Which of these 10 crystals that contain lutetium comes to a shortest interatomic distance of 2.47 Å within 0.04 Å? Candidates are taken one at a time, with PBEsol calculations in the unnamed code.

The mean atomic mass is available for all the candidates, as follows.

```
candidate         structure  mean atomic mass (u)
LuZn2                  Imma                   102
LuN               CsCl type                    94
LuAlO3             P6_3/mmc                    50
LuAgSe2                R-3m                   110
LuBi              rock salt                   192
LuNi2B2C             I4/mmm                    54
Lu3SnC                Pm-3m                   131
LuCl3                  R-3c                    70
YLuO3      cubic perovskite                    62
LuN             zinc blende                    94
```

The choice is steered by earlier results for crystals that contain lutetium, in which mean atomic mass and shortest interatomic distance mostly rise together, a higher mean atomic mass going with a larger shortest interatomic distance.

Starting with LuN (zinc blende): 2.20 Å.

That is too low, so a crystal with a higher mean atomic mass is next: LuAgSe2, whose mean atomic mass is 110 u. It gives 2.80 Å.

By a linear estimate the target sits at a mean atomic mass of about 101 u, so the next candidate is LuZn2, with 102 u, the nearest of those left. Result: 2.50 Å.

This crystal meets the target of 2.47 Å, so no further candidates need checking.